## Finding the pressure that gives AlTl3 (P-6m2) a target lattice parameter a

Here we search for the pressure that brings the lattice parameter a of AlTl3 (P-6m2) to 3.430 Å within 0.003 Å, using PW91 in Quantum ESPRESSO 7.5. The available settings are 0, 0.5, 1 and 2 GPa, and no others can be used for a run.

At 0 GPa, the starting point, the result is 3.449 Å. At this point the value is too high. Recall that pressure usually shortens the lattice parameters. Following this, we move to 0.5 GPa, which gives 3.429 Å. That is within the tolerance, and the search ends here.